For Al2FeNi (Heusler), the share of Ni replaced by Co is sought at which the lattice parameter a equals 5.7244 Å within 0.0020 Å. All runs use PBE in the unnamed code. The data cover the settings 0, 25, 50, 75 and 100 % and no others.

Starting at 0 % yields 5.7501 Å.

Too high a value at the very first setting, which lies at one end of the range, leaves settings on one side only. Of these, 50 % is tried next and gives 5.7296 Å.

The direction was right but the step too small. At 75 %, further on, the result is 5.7243 Å.

With that, the result lies within the tolerance, and the search stops after three runs.

By interpolation, the setting for exactly 5.7244 Å is about 74.5 %.

All runs are collected in the following table, in the order carried out.

| share replaced (%) | a (Å) |
|---|---|
| 0 | 5.7501 |
| 50 | 5.7296 |
| 75 | 5.7243 |